This section determines, by vdW-DF calculations in SIESTA, the biaxial strain in the (10-10) plane that brings the density of Ti (hcp) to 4.501 g/cm³ within 0.010 g/cm³. The set of permitted settings is restricted to -2.4, -1.2, 0, +1.2 and +2.4 %.

Run 1: at 0 %, result 4.452 g/cm³. Present result: too low. Relevant relation: stretching a crystal usually lowers its density. Next setting: -2.4 %. Result at -2.4 %: 4.555 g/cm³. A straight line through the two most recent runs puts the target at roughly -1.1 %. The next run uses -1.2 %, the closest possible setting, and yields 4.506 g/cm³. The deviation from 4.501 g/cm³ is within the tolerance. The search is complete after three runs.